We search 11 crystals that contain nitrogen for one with a density of 3.724 g/cm³ (to within 0.100 g/cm³), calculating candidates one by one with PBE+D3(BJ) in Quantum ESPRESSO.

We list the known mean atomic mass for each candidate here.

```
candidate    structure  mean atomic mass (u)
BaSrH3NO6          P-6                    28
B6PN5            P-6m2                    14
AlIn3N4           Pmm2                    53
Zn2NCl            P3m1                    45
Al2GaBN4         P-6m2                    24
Al2B2AsN3         P3m1                    24
AlGa2B3P3N3      P-62m                    28
GaN          rock salt                    42
Al4B4AsP3N4      P-6m2                    23
ZnSe3N            C2/m                    63
AlGaB2N4          Pmm2                    22
```

Earlier results for crystals that contain nitrogen show that those with a higher mean atomic mass mostly have a higher density, which guides our choice among them.

Our first calculation, for Zn2NCl, yields 4.554 g/cm³.

To bring the value down, the search moves to a lower mean atomic mass and takes GaN (42 u), which gives 7.322 g/cm³.

For GaN, the value went the wrong way despite its mean atomic mass, which shows that other factors matter too. The search goes on. To bring the value down, the search moves to a lower mean atomic mass and takes B6PN5 (14 u), which gives 2.260 g/cm³.

Fitting a straight line to the last two results gives a mean atomic mass near 22 u. Running AlGaB2N4, at 22 u, yields 3.689 g/cm³.

With this result the crystal meets the target of 3.724 g/cm³, and we stop after four runs.